We seek the biaxial strain in the (001) plane for which the calculated strain normal to the plane of RuGe2 (Cmce) equals -1.4 % within 0.3 %. All runs use r2SCAN in VASP. Calculations are available only at the following settings: -2, -1, +1 and +2 %.

A first calculation at -2 % gives 3.2 %. Result so far: too high. Physical basis for the next step: a crystal that is stretched in a plane usually gets thinner across it. Next setting: -1 %, giving 1.5 %. From a linear estimate based on the last two runs, the target should be reached at roughly +0.7 %. The nearest available setting is +1 %, so the next run is made there. It gives -1.4 %. The target is reached within the tolerance after three runs, and the search ends here.